## Which of the crystals of two elements has the density we need

This search covers 9 crystals of two elements and looks for a density of 11.75 g/cm³ within 0.30 g/cm³, using PBEsol as implemented in GPAW 26.7.0 for one candidate after another. We have the mean atomic mass for all candidates in hand. Here it is.

```
candidate  structure  mean atomic mass (u)
TiGe       rock salt                  60.2
WSi          WC type                 106.0
WS2             Pnma                  82.7
LaI        NiAs type                 132.9
NiAg       CsCl type                  83.3
WMo2            C2/m                 125.2
ZnS           P6_422                  48.7
MgGa5          P-6m2                  62.2
Pd4Se        P-42_1c                 100.9
```

Earlier results for crystals of two elements show that those with a higher mean atomic mass mostly have a higher density. We use this to guide the choice among the candidates. We start with MgGa5, which gives 5.60 g/cm³. Below target, so we go to WMo2, whose mean atomic mass is higher at 125.2 u. Result: 13.47 g/cm³. Fitting a straight line to the last two results gives an estimated mean atomic mass of 111.4 u. WSi, at 106.0 u, is the best match left. It yields 11.96 g/cm³. That is within the tolerance, so this is the crystal we were looking for.